Among 11 crystals that contain sulfur, we look for one with a shear modulus of 16 GPa, within 1 GPa. Each candidate is calculated in turn with SevenNet-l3i5 in SevenNet.

Previous calculations supply the following values of formation energy:

| candidate | formation energy (eV/atom) |
|---|---|
| Ca4TaPS8 (C2/m) | -1.2625 |
| Mg5TeS4 (I4/m) | -1.2400 |
| AlInS3 (R32) | -0.7516 |
| BaSrTi2S6 (P4/mmm) | -1.5833 |
| FeCu3S4 (P-43m) | -0.2847 |
| Zn6Se5S (R3) | -0.7217 |
| Mg2Cu2SeS3 (P3m1) | -0.7327 |
| CdCS3 (R-3c) | 0.0073 |
| MgZn2SeS2 (P3m1) | -0.9702 |
| NaInS2 (Pna2_1) | -0.8821 |
| Y2Si2S7 (C2/m) | -1.1650 |

Within crystals that contain sulfur, earlier results link a higher formation energy to a lower shear modulus in most cases. This points the search to the next candidate.

Starting with AlInS3, we obtain a shear modulus of 28 GPa.

The result is above the target. We turn to CdCS3, whose formation energy is higher at 0.0073 eV/atom, and obtain 8 GPa.

The last two results, joined by a straight line, reach the target at a formation energy of about -0.2963 eV/atom. Next comes FeCu3S4, the closest left at -0.2847 eV/atom, which gives 11 GPa.

Based on a straight line through the last two values, the target lies at a formation energy of approximately -0.7714 eV/atom. The closest candidate not yet calculated is Mg2Cu2SeS3, at -0.7327 eV/atom, and its result is 16 GPa.

The search stops here, since this crystal meets the requirement. It took four runs.